# Which pressure gives the volume per atom we want for TiC (rock salt)

The question for this entry: at which pressure does the volume per atom of TiC (rock salt) reach 10.05 Å³, within 0.02 Å³? We answer it with r2SCAN calculations in GPAW. Only 0, 3, 6 and 9 GPa are available as settings for a run.

At 0 GPa the result is 10.17 Å³. Our last value was too high, and since pressure lowers the volume per atom, we know where to look next. The run at 3 GPa gives 10.05 Å³. This is close enough to the target of 10.05 Å³, and the search stops after two runs.